The mean nearest-neighbour distance of Al5NiAg2 (Pmm2) should come to 2.57 Å, within 0.01 Å. Runs with PBEsol in SIESTA search for the biaxial strain in the (001) plane that gives it. Settings are limited to -2.4, -1.2, 0, +1.2 and +2.4 %.

First run at 0 %: 2.60 Å. Too high. One run gives no direction, so the second is at -1.2 %, giving 2.61 Å. A straight line through the two latest runs hits the target at about +3.6 %. At +2.4 %, the nearest available setting, the result is 2.57 Å. This is within tolerance of the target, so the search ends.